Which of 11 crystals of space group Pmma reaches a mean nearest-neighbour distance of 2.737 Å, within 0.030 Å? Candidates are calculated one after another with SevenNet-0 in SevenNet. Candidates and their mean atomic mass, known beforehand:

| candidate | mean atomic mass (u) |
|---|---|
| Si3Sn | 50.7 |
| CoMo | 77.4 |
| IrMo | 144.1 |
| TiSiO4 | 23.3 |
| LaHfNO2 | 72.7 |
| ZnAl | 46.2 |
| CoPd | 82.7 |
| ZrGeO4 | 38.0 |
| LuYAl2O6 | 41.4 |
| LaTiNO2 | 46.6 |
| CoNiSn2 | 88.8 |

Earlier results for crystals of space group Pmma mostly pair a higher mean atomic mass with a larger mean nearest-neighbour distance. The next candidate is chosen on that basis.

CoPd is calculated first and gives 2.571 Å.

The value is too low. CoNiSn2, whose mean atomic mass is higher at 88.8 u, gives 2.586 Å.

IrMo follows, chosen for its higher mean atomic mass of 144.1 u. Result: 2.741 Å.

The result lies within the tolerance, so the search stops at this crystal.